### Screen of crystals that contain gold by formation energy

The target is a formation energy of -0.3611 eV/atom, with a tolerance of 0.0300 eV/atom, among 14 crystals that contain gold. Each candidate is calculated in turn with PBEsol in SIESTA. The following table lists the known mean atomic mass of each candidate.

| candidate | structure | mean atomic mass (u) |
|---|---|---|
| CuAuSn2 | P3m1 | 124.48 |
| Li4InAuSn2 | R-3m | 72.12 |
| AgAu2Sn | Cmcm | 155.13 |
| Ag3Au | Cu3Au type | 130.15 |
| NaAuO2 | Cmcm | 62.99 |
| NiAuO2 | P-4m2 | 71.92 |
| MnZn2Au | P4/mmm | 95.67 |
| Ag3Au3Bi2 | Pmm2 | 166.56 |
| AlAuTe2 | I-42d | 119.79 |
| NiAgAu2 | F-43m | 140.13 |
| Li4CdAu2Sn | R3m | 81.60 |
| Ag2AuSn | P4/mmm | 132.85 |
| AgAu2PdPt2 | Amm2 | 166.40 |
| TlAuGe | P6_3mc | 157.99 |

The choice of candidates follows a pattern seen in earlier results for crystals that contain gold: a higher mean atomic mass mostly comes with a higher formation energy.

For NaAuO2, the first candidate, the result is -0.7536 eV/atom. Since the value is below the target, a candidate with a higher mean atomic mass is chosen: AlAuTe2, at 119.79 u. Its result is -0.1489 eV/atom. A linear estimate from the last two results gives a mean atomic mass of about 99.86 u. With 95.67 u, MnZn2Au is the closest of the remaining crystals, and it yields -0.1050 eV/atom. The result for MnZn2Au moved away from the target, against the rule of thumb, so mean atomic mass is not all that counts. The search goes on. With the result too high, NiAuO2 follows, having a lower mean atomic mass of 71.92 u. It gives -0.3462 eV/atom. This crystal is the one that was looked for, found after four runs.